Finding the pressure that gives TiPbSO2 (Amm2) the wanted lattice parameter b

Goal: find the pressure that brings the lattice parameter b of TiPbSO2 (Amm2) to 5.61 Å, give or take 0.01 Å. Method: optB86b-vdW, code: VASP 6.6.1. Runs are possible only at 0, 4, 8 and 12 GPa.

We start at 0 GPa and get 5.67 Å.

Our last value was too high, and since pressure usually shortens the lattice parameters, we know where to look next. The run at 4 GPa gives 5.61 Å. The result lies within the tolerance, and we stop the search at this point.